The aim here is to find the biaxial strain in the (10-10) plane at which the minimum direct gap of MgZn8CdSe10 (P3m1) equals 0.558 eV to within 0.020 eV. The calculations use LDA as implemented in CP2K. The geometries had been optimized with r2SCAN prior to the calculations reported here. Calculations are available only at -1.5, 0, +1.5 and +3 %.

The search starts at 0 %, where the result is 0.726 eV. A value above the target after one run leaves the direction open, so the next run is placed at +1.5 %. The result is 0.569 eV. This lies within the tolerance, and the search ends after two runs.